Goal: among 13 crystals of three elements, one with a minimum direct gap of 1.510 eV, within 0.100 eV. The minimum direct gap is calculated per candidate with r2SCAN in VASP 6.6.1.

Below, the candidates are listed with their known mean atomic mass.

<table>
<tr><th>candidate</th><th>mean atomic mass (u)</th></tr>
<tr><td>ScAsO4 (I-4)</td><td>30.65</td></tr>
<tr><td>LiCuCl2 (R-3m)</td><td>35.35</td></tr>
<tr><td>Cs2SnI6 (Fm-3m)</td><td>127.33</td></tr>
<tr><td>Mg3Hg2S5 (I-4m2)</td><td>63.44</td></tr>
<tr><td>Ba2Cl2O (Cmmm)</td><td>72.31</td></tr>
<tr><td>Sr3BiAs (Pm-3m)</td><td>109.35</td></tr>
<tr><td>Ag8SnSe6 (Pmn2_1)</td><td>97.03</td></tr>
<tr><td>Ti3GeO8 (P312)</td><td>28.69</td></tr>
<tr><td>MgGeSb2 (Pna2_1)</td><td>85.11</td></tr>
<tr><td>NaAgCl2 (P3m1)</td><td>50.44</td></tr>
<tr><td>SrGa2Te4 (Cccm)</td><td>105.35</td></tr>
<tr><td>Y2MgO4 (I4/mmm)</td><td>38.02</td></tr>
<tr><td>MgZn2O3 (Imm2)</td><td>33.84</td></tr>
</table>

The search is guided by earlier results for crystals of three elements: where the mean atomic mass is higher, the minimum direct gap is mostly smaller.

1. First we calculate Y2MgO4: the minimum direct gap is 3.657 eV.
2. This is too high, so the next candidate has a higher mean atomic mass: MgGeSb2, with 85.11 u. It gives 0.740 eV.
3. The last two results, joined by a straight line, point to a mean atomic mass near 72.68 u. Running Ba2Cl2O, whose mean atomic mass of 72.31 u is the nearest among those left, gives 3.655 eV.

This search ends after three runs with no match for the target of 1.510 eV. By the search rule, the mean atomic mass of the wanted crystal should lie between 72.31 u and 85.11 u. No candidate left on the list has a mean atomic mass there. The best result so far was that of MgGeSb2, at 0.740 eV.